This section asks which biaxial strain in the (001) plane gives Rb2PtS2 (Immm) a strain normal to the plane of -1.3 %, within 0.2 %, and answers it with PBE calculations in GPAW. Calculations can be done at -3, -1.5, +1.5 and +3 % and at no other setting.

The search begins at -1.5 %, with a result of 0.8 %.

It is known that a crystal that is stretched in a plane usually gets thinner across it. With the current value too high, the search continues at +3 %, which yields -1.4 %.

The result lies close enough to -1.3 %, so the search stops after two runs.